**Finding the share of Mg replaced by Ag that gives LaMg3 (Fm-3m) the wanted lattice parameter a**

At what share of Mg replaced by Ag does the lattice parameter a of LaMg3 (Fm-3m) come to 7.166 Å, within 0.010 Å? This is settled by calculations with VASP using PBEsol. In practice this question can only be addressed at 0, 33.3, 66.7 and 100 %, since these are the only settings at which runs are possible.

The search begins at 66.7 %, where the result is 7.136 Å. The first value undershoots, and to learn which way to proceed a run at 33.3 % is added, which gives 7.162 Å. This lies within the tolerance, and the search ended there.